For WS3 (ReO3 type), I need the biaxial strain in the (111) plane that brings the in-plane stress to 2.5 GPa, within 0.3 GPa. The runs use optB88-vdW in VASP. I can only run the calculation at -2.4, -1.2, +1.2 and +2.4 %.

The first run, at -1.2 %, gives -1.3 GPa.

So far the result is too low. I know that more stretching needs more tensile stress. That points to +1.2 %, and there I got 1.3 GPa.

From a straight line through the last two runs: about +2.3 %. Next run at +2.4 %, the closest I can use. Result: 2.5 GPa.

This result is within the tolerance, so no further runs are needed.